Which of 13 crystals that contain zinc has an elastic constant C11 of 316 GPa, within 10 GPa? The elastic constant C11 is calculated for one candidate at a time with PBE in VASP. Earlier calculations provide the mean nearest-neighbour distance for every candidate. These values are collected below.

| candidate | mean nearest-neighbour distance (Å) |
|---|---|
| ZnCd2Te2S (P3m1) | 2.662 |
| Zn4Te3Se (R3m) | 2.601 |
| LiMg2Zn (Heusler) | 2.869 |
| MgZnGe2O6 (R3) | 1.923 |
| Zn3Te2Se (P3m1) | 2.578 |
| Mg3Zn2CdTe6 (P3m1) | 2.752 |
| Zn2SeS (P-4m2) | 2.400 |
| ZnPd (P4/mmm) | 2.673 |
| Mg3ZnN (Pm-3m) | 2.322 |
| Zn5TeC2 (P-62m) | 2.115 |
| Zn2GeSnO6 (R3) | 1.968 |
| ZnSe (zinc blende) | 2.485 |
| BaZnAsF (P4/nmm) | 2.632 |

For crystals that contain zinc, earlier results indicate that the elastic constant C11 is mostly lower when the mean nearest-neighbour distance is larger. The search makes use of this. Starting with Zn2SeS, we obtain an elastic constant C11 of 112 GPa. Because this is too low, the search moves to MgZnGe2O6, a crystal with a smaller mean nearest-neighbour distance of 1.923 Å. Its result is 329 GPa. The last two results define a straight line that reaches the target at a mean nearest-neighbour distance of about 1.952 Å. The nearest candidate still available is Zn2GeSnO6, with 1.968 Å, and its result is 321 GPa. The search thus ends with this crystal, which meets the target within the tolerance.